## Screening crystals that contain selenium by density

Of 12 crystals that contain selenium, one is sought whose density is 5.025 g/cm³, within 0.100 g/cm³. Runs use PET-OMat-S+D3(BJ) in UPET, one candidate after another.

Below are the candidates and their already known mean atomic mass.

| candidate | structure | mean atomic mass (u) |
|---|---|---|
| MgZnSe2 | P3m1 | 62 |
| Ca2SeSO6 | Pmn2_1 | 29 |
| Be2Cd3Se4S | I-4m2 | 70 |
| Zn2SeS | Pmn2_1 | 60 |
| SbAsSe3 | Pnma | 87 |
| Al4TeSeS2 | P3m1 | 47 |
| Mo4Te4Se3S | P3m1 | 97 |
| Mg4Zn4TeSe7 | Pm | 65 |
| Sn3Se2S4 | Cm | 71 |
| Sb4SeS3I4 | Pm | 97 |
| MgSe | rock salt | 52 |
| HfSn3Se5S3 | Pm | 85 |

Earlier results for crystals that contain selenium show that those with a higher mean atomic mass mostly have a higher density. This guides the choice here, though the rule is drawn from crystals that contain selenium only. The first candidate is SbAsSe3, with a density of 5.744 g/cm³. That is too high, so next comes a crystal with a lower mean atomic mass: Sn3Se2S4, at 71 u. It gives 4.976 g/cm³. Having found the crystal that meets the target, the search stops after two runs.